Which of 12 crystals of space group P4mm has a density of 5.556 g/cm³, within 0.200 g/cm³? We calculated the density with PBE in VASP 6.6.1, one candidate at a time. For each candidate, the table gives the known mean atomic mass.

```
candidate  mean atomic mass (u)
GeSb3Te                     113
GaBTe3                       93
ZrAl3B3N                     27
Si2Ge3                       55
SrAlO4                       30
PbTiO3                       61
MnW2BiN                     129
Ga2Ge3O                      62
Al5H                         23
HfV2N3                       54
MgHf2O                       99
WF3                          60
```

Among crystals of space group P4mm, a higher mean atomic mass mostly goes with a higher density, according to earlier results. This trend guided the search. MgHf2O was calculated first. It gives 7.493 g/cm³. The value is too high. The next candidate, Ga2Ge3O, has a lower mean atomic mass of 62 u and gives 5.696 g/cm³. The search ends with Ga2Ge3O, which gives 5.696 g/cm³, after two runs.